**Finding the biaxial strain in the (0001) plane that gives Si5Ge2Sn (P3m1) the wanted mean nearest-neighbour distance**

The question is at which biaxial strain in the (0001) plane the mean nearest-neighbour distance of Si5Ge2Sn (P3m1) reaches 2.450 Å, within 0.001 Å. We answer it with GFN1-xTB calculations in tblite 0.8.0. The set of possible runs is limited to -1.6, -0.8, 0, +0.8 and +1.6 %.

The first run, at +1.6 %, gives 2.460 Å. The value so far is too high. We know that stretching a crystal usually moves its atoms apart, so the next setting should lie on the side that corrects this. That points to +0.8 %, which gives 2.457 Å. A linear estimate from the last two points puts the target near -1.07 %. So we go to -0.8 %, the closest available setting, and get 2.449 Å. This is close enough to the target of 2.450 Å, and we can stop.